I want to find which of 11 crystals that contain arsenic has a volume per atom of 27.0 Å³, within 0.4 Å³. I calculate the volume per atom one candidate at a time with rev-vdW-DF2 in CP2K. Each candidate is listed with its mean atomic mass, known beforehand.

```
candidate,mean atomic mass (u)
TaGaCd2As4 (Pmm2),97
As2Te2S (R3m),87
AlAs (wurtzite),51
BAs (P6_3/mmc),43
TaSiAs (P4/nmm),95
SrPbAsI (Pmm2),124
WAsF (P-6m2),93
B3AsP2 (Imm2),28
Al2B2AsN3 (P-6m2),24
AlInAs2 (P-4m2),73
Al2Ga2As3P (P-4m2),56
```

Earlier results for crystals that contain arsenic show that those with a higher mean atomic mass mostly have a larger volume per atom. I use this to guide the choice.

The first run, on As2Te2S, gives 25.4 Å³.

To bring the value up I go to a higher mean atomic mass: WAsF at 93 u gives 15.9 Å³.

WAsF did not behave as the rule of thumb predicts and moved the value away from the target. I conclude that the mean atomic mass is not everything and continue. To bring the value up I go to a higher mean atomic mass: SrPbAsI at 124 u gives 47.3 Å³.

Going by a straight line through the last two results, the target lies near a mean atomic mass of 104 u. The closest remaining candidate is TaGaCd2As4, at 97 u, which gives 26.9 Å³.

I stopped here, since this crystal fits the target of 27.0 Å³.